Which thickness of a film with (100) faces brings the mean nearest-neighbour distance of RuAs2 (Pnnm) to 2.4257 Å, within 0.0010 Å? The answer is sought with PBE in CP2K. Calculations are available only at the following settings: 5.5, 8.2, 11 and 13.7 Å.

Starting at 11 Å, the run gives 2.4286 Å. Since the result is too high and one run cannot tell the direction, a second run follows at 13.7 Å. It gives 2.4384 Å. The direction was wrong. Going to the other side, to 8.2 Å, gives 2.4257 Å. The search is complete, since the result now meets the target of 2.4257 Å within the tolerance. It used three runs.